**A wanted volume per atom within a set of crystals of space group P4/nmm**

Which of these 8 crystals of space group P4/nmm has a volume per atom of 20.5 Å³, within 0.2 Å³? We calculate the volume per atom with PBE+D3(BJ) in VASP, one candidate at a time.

We do know one thing in advance: the mean atomic mass of each candidate, listed below.

| candidate | mean atomic mass (u) |
|---|---|
| LiBiSO | 66 |
| In2BiF | 114 |
| SrHBr | 56 |
| InSb | 118 |
| Sb2Te2O | 103 |
| PIF4 | 39 |
| BiIO | 117 |
| LiMgSb | 51 |

Among crystals of space group P4/nmm, a higher mean atomic mass has mostly gone with a larger volume per atom in earlier results. This tells us where to look first. Our first calculation is for InSb, with a result of 27.6 Å³. To bring the result down, we pick a crystal with a lower mean atomic mass, namely SrHBr at 56 u. The calculation gives 21.2 Å³. Fitting a straight line through the last two points, we aim for a mean atomic mass of about 49 u. That leads us to LiMgSb (51 u), which gives 20.5 Å³. So this crystal fits the target within the tolerance, and we stop here.